Calculations with PET-OMAD-S in UPET serve to find the biaxial strain in the (001) plane that brings the mean nearest-neighbour distance of Ga (Cmce) to 2.4455 Å, to within 0.0030 Å. Calculations are available only at -4.5, -3, -1.5 and 0 %, so the answer must be chosen from these settings.

At 0 %, the starting point, the result is 2.4830 Å. The value so far is too high. Since stretching a crystal usually moves its atoms apart, the next run uses -1.5 %, which gives 2.4637 Å. The last two points, joined by a straight line, meet the target at roughly -2.9 %. The closest available setting is -3 %, with a result of 2.4449 Å. The result is within the tolerance, which ends the search after three runs.